Task: find which of 13 crystals of space group R-3m has an elastic constant C11 of 107 GPa, within 20 GPa. The elastic constant C11 is calculated for one candidate at a time with PBEsol in the unnamed plane-wave code.

Earlier calculations give the volume per atom of each candidate:

| candidate | volume per atom (Å³) |
|---|---|
| ZrTaGe2 | 18.59 |
| Pt3Ru2 | 14.37 |
| ZrAlC2 | 11.30 |
| HgAsSe2 | 22.27 |
| Al4InN5 | 9.13 |
| TiCu | 13.81 |
| TaNiSi4 | 14.63 |
| YCuO2 | 15.05 |
| Hf2Al3Rh | 16.44 |
| ZrSn3Te8 | 30.94 |
| AlPd | 14.48 |
| Ti2CO | 9.77 |
| Ta2Al3Ni | 14.48 |

Earlier results for crystals of space group R-3m indicate that those with a larger volume per atom mostly have a lower elastic constant C11, and the search uses this.

1. The search starts with Pt3Ru2, whose elastic constant C11 comes out as 548 GPa.
2. Next, with a larger volume per atom: ZrSn3Te8 (30.94 Å³), giving 40 GPa.
3. Too low. A candidate with a smaller volume per atom is next, HgAsSe2 (22.27 Å³), which gives 93 GPa.

The search stops here, since this crystal matches 107 GPa.